The target is an ionisation energy of 5.82 eV for LiBSe2 (P3m1), with a tolerance of 0.06 eV. We vary the thickness of a film with (11-20) faces and calculate each setting with LDA in VASP. Only the settings 3.5, 5.3, 7 and 8.8 Å can be computed, and the search is restricted to these values.

A first run at 7 Å yields 4.95 eV.

Too low so far. We need a second point to see the trend, and a run at 8.8 Å gives 4.63 eV.

That step moved away from the target. The next run is at 5.3 Å, on the other side, and gives 5.25 eV.

Still short of the target, though the direction is right. A run at 3.5 Å gives 5.81 eV.

With this result inside the tolerance, the search is complete. It took four runs in total.